Of 13 crystals that contain niobium, which reaches a formation energy of -2.3843 eV/atom (tolerance 0.1000 eV/atom)? Each candidate is calculated in turn with SevenNet-0 in SevenNet 0.13.0. Mean nearest-neighbour distance of each candidate, from earlier calculations:

```
candidate           mean nearest-neighbour distance (Å)
HfNbO4 (P-4m2)                                     2.04
HfTi2Nb3N6 (C2/m)                                  2.14
Nb2CrWN4 (P-3m1)                                   2.18
SrNb2PbO6 (P4/mmm)                                 2.20
Nb3AlRu8 (R3m)                                     2.66
TaNb (Cmme)                                        2.82
KSrNb2O6 (P4/mmm)                                  2.20
NbAl3O7 (Cmmm)                                     1.89
Nb6PdPt (P4/mmm)                                   2.83
Nb2AlC (R-3m)                                      2.37
Ba2YNbO6 (Fm-3m)                                   2.25
Hf2TiNb2N5 (Immm)                                  2.19
Zr2HfNbO8 (P-4m2)                                  2.07
```

For crystals that contain niobium, mean nearest-neighbour distance and formation energy have mostly risen together in earlier results: a larger mean nearest-neighbour distance, a higher formation energy. Candidates are picked accordingly.

First candidate: Nb2AlC, with a formation energy of -0.5543 eV/atom. A smaller mean nearest-neighbour distance should lower the result. Candidate NbAl3O7 (1.89 Å) gives -2.3225 eV/atom. This crystal is the one sought. Search complete.